Among 10 crystals of space group P4/mmm that contain ruthenium, we look for a mean nearest-neighbour distance of 2.60 Å within 0.01 Å. Candidates are run one after another with HSE06 in the unnamed code. Below, every candidate appears with its known mean atomic mass.

| candidate | mean atomic mass (u) |
|---|---|
| Al6Cu3PtRu2 | 62.48 |
| Ti2CuRu | 65.09 |
| Ti5Ru3 | 67.82 |
| NbRuMo2 | 96.47 |
| Al3Ni2Ru | 49.90 |
| Al4Ni3Ru | 48.13 |
| Ta2AlRu3 | 115.35 |
| Al2PtRu | 87.53 |
| Al2CoRu | 53.49 |
| Al3Cu2Ru | 51.52 |

For crystals of space group P4/mmm that contain ruthenium, earlier results mostly pair a higher mean atomic mass with a larger mean nearest-neighbour distance. Candidates are picked with this in mind. We start with Al3Ni2Ru, which gives 2.50 Å. Too low. Moving to a higher mean atomic mass, we try Al2PtRu (87.53 u) and get 2.60 Å. With this result, the crystal that was looked for is found after two runs.